## Band gap of PtS2 (single layer) as a function of biaxial strain in its plane

The band gap of PtS2 (single layer) was to be brought to 1.45 eV, within 0.02 eV, by choice of the biaxial strain in its plane. The runs used PBEsol in GPAW 26.7.0. Only the settings 0, +1, +2 and +4 % were available for the runs.

The run at 0 % came first and gave 1.75 eV. With the first run already at the end of the available settings and its result too high, only one side was left to search. The run at +2 % followed and gave 1.62 eV. The last two runs, joined by a straight line, met the target near +4.6 %. The next run used +4 %, as near as was available, and gave 1.45 eV. This was close enough to 1.45 eV, and the search was closed after three runs.

The following table lists the runs in the order they were made.

| strain (%) | band gap (eV) |
|---|---|
| 0 | 1.75 |
| 2 | 1.62 |
| 4 | 1.45 |